Screening crystals of four elements for a chosen effective electron mass

The question here is which of 13 crystals of four elements has an effective electron mass of 0.19 mₑ, within 0.02 mₑ. We calculate the effective electron mass one candidate at a time with GLLB-SC in GPAW. One thing to keep in mind is that the structures were relaxed with r2SCAN before these calculations were done. We start from what earlier calculations tell us about the band gap of each candidate:

```json
[
  {"candidate": "Ga2In2AsP3", "structure": "Amm2", "band gap (eV)": 1.3},
  {"candidate": "Mg2ScNbO6", "structure": "P4/mmm", "band gap (eV)": 4.0},
  {"candidate": "Mg2SiGeN4", "structure": "Pc", "band gap (eV)": 5.8},
  {"candidate": "RbScHf2O6", "structure": "Amm2", "band gap (eV)": 6.4},
  {"candidate": "ZnCdHgS3", "structure": "C2", "band gap (eV)": 1.6},
  {"candidate": "Mg2Cd3Hg3Se8", "structure": "P222", "band gap (eV)": 1.2},
  {"candidate": "Hf2Pt2SeS7", "structure": "Cm", "band gap (eV)": 1.1},
  {"candidate": "Zn2BeHg3Te6", "structure": "Cm", "band gap (eV)": 0.5},
  {"candidate": "Mg4Cd4Te5Se3", "structure": "Pm", "band gap (eV)": 2.3},
  {"candidate": "CdPbSeS", "structure": "P6_3mc", "band gap (eV)": 2.2},
  {"candidate": "ZnCd3TeSe3", "structure": "Amm2", "band gap (eV)": 1.3},
  {"candidate": "Mg2CdSe2S", "structure": "Cmc2_1", "band gap (eV)": 4.0},
  {"candidate": "MgSnPbS3", "structure": "P3m1", "band gap (eV)": 0.6}
]
```

To choose the next candidate, we lean on earlier results for crystals of four elements, which show that those with a larger band gap mostly have a larger effective electron mass.

First up is Mg2ScNbO6, with an effective electron mass of 0.55 mₑ. The result exceeds the target. The next choice, Mg4Cd4Te5Se3, has a smaller band gap of 2.3 eV and gives 0.18 mₑ. This result is close enough to 0.19 mₑ, which makes it the crystal we were after.